# The density of B8PN7 (Cm) versus the strain along [100] under uniaxial stress, and where it meets the target

Here the goal is a density of 3.413 g/cm³ for B8PN7 (Cm), within 0.004 g/cm³, and the setting to vary is strain along [100] under uniaxial stress. All runs use GFN1-xTB in tblite. The available runs are at -1.6, -0.8, 0, +0.8 and +1.6 %, and computing at any other setting was not possible.

First try: 0 %, which gives 3.392 g/cm³. Here the physics helps: stretching a crystal usually lowers its density. With the current value too low, the search moves to -0.8 %, giving 3.412 g/cm³. With that, the target is met within tolerance and no further runs are needed.